### Selecting crystals of space group P-6m2 by effective electron mass

Target: an effective electron mass of 0.661 mₑ (within 0.020 mₑ) among 12 crystals of space group P-6m2. Candidates are calculated one at a time with r2SCAN using the unnamed code.

The table lists the band gap of every candidate, taken from earlier calculations.

```
candidate  band gap (eV)
Pb6TeSe5           1.159
YSc2AlO6           4.003
GeSnO4             2.851
LaScIn2O6          1.680
SiGeO4             5.024
BaAs               0.506
Mg2BrCl3           3.584
Y2BeAs2Te          1.221
AlGaIn2O6          2.513
HfSiO4             5.322
La2BeSb2S          0.514
K3Na3Bi2           0.349
```

Earlier results for crystals of space group P-6m2 show that those with a larger band gap mostly have a larger effective electron mass. This trend guides the choice of candidates, and it applies only to crystals of space group P-6m2.

First candidate: La2BeSb2S, giving 0.583 mₑ. The next candidate, Y2BeAs2Te, has a larger band gap of 1.221 eV and gives 0.570 mₑ. Y2BeAs2Te goes against the expected trend and lands further from the target. The band gap alone does not decide, and the search goes on. The next candidate, LaScIn2O6, has a larger band gap of 1.680 eV and gives 0.283 mₑ. LaScIn2O6 does not follow the rule of thumb, and the band gap evidently is not all that matters. The search goes on. The next candidate, SiGeO4, has a larger band gap of 5.024 eV and gives 0.536 mₑ. This is too low, so a crystal with a larger band gap is next: HfSiO4, with 5.322 eV. It gives 0.654 mₑ. With this result the crystal meets the target of 0.661 mₑ, after five runs in all.